The aim is to find which of 14 crystals that contain indium has a mean nearest-neighbour distance of 3.17 Å, to within 0.04 Å. The mean nearest-neighbour distance is calculated with r2SCAN in the unnamed plane-wave code, one candidate at a time.

Known values of mean atomic mass for the candidates are as follows.

```
candidate      structure  mean atomic mass (u)
LiIn3         Cu3Au type                  87.8
TaInS2          P6_3/mmc                  90.0
NaSrInHg          P4/nmm                 106.5
AlGaInSb3           P3m1                  96.1
Zn2AlGaIn2O8         R3m                  41.8
GaIn2N3            I-4m2                  56.9
BaIn2               Imma                 122.3
GaIn4Sb3As2           Cm                 104.4
InMo3Te3          P6_3/m                 112.2
InAgSeS              R3m                  83.4
Sc4InN5             Immm                  36.5
Zr2InN          P6_3/mmc                  77.8
YSc2InAs4         I4/mmm                  74.2
CaIn2O4           spinel                  47.7
```

Among crystals that contain indium, a higher mean atomic mass has mostly gone with a larger mean nearest-neighbour distance in earlier results, and the choice of candidates is guided by this.

First, TaInS2 is calculated, giving a mean nearest-neighbour distance of 2.56 Å. Too low, so the search moves to a higher mean atomic mass. BaIn2, at 122.3 u, yields 3.19 Å. Being within the tolerance, this crystal satisfies the search, and no further candidates are examined.